I want to find, among 10 indium vacancies, one with a defect formation energy of 7.8 eV within 0.1 eV. Each candidate is calculated separately with MACE-MPA-0+D3(BJ) in MACE.

I start from the outward shifts of the neighbours found in earlier calculations, listed here for each candidate.

```
candidate    crystal structure                                                                                        defect  mean outward shift of neighbours (Å)
GaInO3                     R3c                                                                  In vacancy, cell of 39 atoms                                  0.14
In2SbAs                   P3m1  In vacancy (next to 3 As and 1 Sb), +1% biaxial strain in the (0001) plane, cell of 35 atoms                                 -0.27
GaInCu2O4                P-3m1                                                                  In vacancy, cell of 31 atoms                                  0.09
InS                      P-6m2                                                    In vacancy (site 1 of 2), cell of 31 atoms                                 -0.36
InSe                  P6_3/mmc                        In vacancy, +1.5% biaxial strain in the (0001) plane, cell of 31 atoms                                 -0.73
GaIn2P3                   P3m1                                                    In vacancy (site 2 of 2), cell of 23 atoms                                 -0.30
Al2In2BAs5                  Cm                                                    In vacancy (site 2 of 2), cell of 29 atoms                                 -0.37
GaIn2As3                 I-4m2                                                                  In vacancy, cell of 29 atoms                                 -0.39
AlInSbP                    R3m                                                                  In vacancy, cell of 27 atoms                                 -0.22
Al3In2SbAs4                R3m                                          In vacancy (next to 3 As and 1 Sb), cell of 29 atoms                                 -0.41
```

In earlier results for indium vacancies, the defect formation energy is mostly higher when the outward shift of the neighbours is larger. This tells me which candidate to try. First I calculate the In vacancy in AlInSbP: 2.2 eV. The value is too low, so the next candidate is the In vacancy in GaInO3, with a larger outward shift of the neighbours of 0.14 Å. It yields 7.8 eV. This is the crystal I was looking for, found after two runs.